Goal: a lattice parameter c of 6.55 Å (tolerance 0.03 Å) for HfSn3O8 (Pmmm), by adjusting the share of Sn replaced by Si. Method: MACE-MPA-0 in MACE. My runs are restricted to a fixed set of settings, namely 0, 33.3, 66.7 and 100 %.

The first run, at 100 %, gave 6.30 Å. Because the first result was too low at the extreme setting, only one side of the range is left to search. I took 33.3 % next and obtained 6.65 Å.

From a straight line through the last two runs I expected the target near 52 %. The run at 66.7 %, the nearest setting, gave 6.55 Å. The result lies within the tolerance of the target, so no further runs are needed.